Sifting through crystals that contain aluminium in pursuit of a given minimum direct gap

Which of 9 crystals that contain aluminium has a minimum direct gap of 1.786 eV, to within 0.070 eV? To find out, the minimum direct gap is calculated for one candidate at a time with PBEsol in VASP. The table below gives the mean atomic mass, already known, for each of the candidates.

| candidate | mean atomic mass (u) |
|---|---|
| AlInS3 (C2/m) | 47.60 |
| AlFe2BiO6 (R3) | 44.36 |
| Al2SiSnO6 (R3) | 29.68 |
| Al3Ga3InN7 (Cm) | 35.93 |
| AlCd2AuTe4 (I-42m) | 119.90 |
| SrAlSnH (P3m1) | 58.58 |
| Al5InAs3P3 (P1) | 47.28 |
| AlB2AsP2 (I-4m2) | 30.91 |
| AlSbO4 (P-42_1m) | 35.46 |

Previous results for crystals that contain aluminium suggest a useful rule: where the mean atomic mass is higher, the minimum direct gap is mostly smaller. The search makes use of this.

For AlFe2BiO6, the first crystal calculated, the minimum direct gap is 0.481 eV.

To bring the value up, the next choice has a lower mean atomic mass: Al2SiSnO6, at 29.68 u, giving 2.312 eV.

From the last two results, the linear estimate is a mean atomic mass of about 33.90 u. AlSbO4 comes nearest among those not yet tried, with 35.46 u, and gives 2.322 eV.

The result for AlSbO4 is further from the target than before, against the rule of thumb, which means the mean atomic mass does not tell the whole story. The search goes on regardless. To bring the value down, the next choice has a higher mean atomic mass: Al3Ga3InN7, at 35.93 u, giving 1.770 eV.

That settles it: this is the crystal that meets the target of 1.786 eV.